Among 11 crystals of space group P4/mmm, a crystal with a phonon-limited resistivity at 300 K of 15.4 μΩ cm, within 0.6 μΩ cm, was sought by calculating the phonon-limited resistivity at 300 K of one candidate after another with r2SCAN in the unnamed code.

Earlier calculations give the Drude plasma energy for each candidate, as shown below.

```
candidate	Drude plasma energy (eV)
TaMo2	7.05
Nb3AlCu2	5.15
TaW2Mo3	7.00
AlNiCu2	6.53
TiAl3Ni2	4.49
ZnPd	7.40
LiMg	7.27
Y3Zn2Ag	3.69
NbAu3	6.27
TiTaC2	6.43
AlGaIr2	4.61
```

For crystals of space group P4/mmm, earlier calculations indicate that the phonon-limited resistivity at 300 K is mostly lower where the Drude plasma energy is higher. The search made use of this. The initial candidate, TaMo2, has a calculated phonon-limited resistivity at 300 K of 4.7 μΩ cm. This is too low, so a crystal with a lower Drude plasma energy is taken next: TiTaC2, with a Drude plasma energy of 6.43 eV. It gives 15.3 μΩ cm. This crystal is therefore the one that was sought, and the search ended there.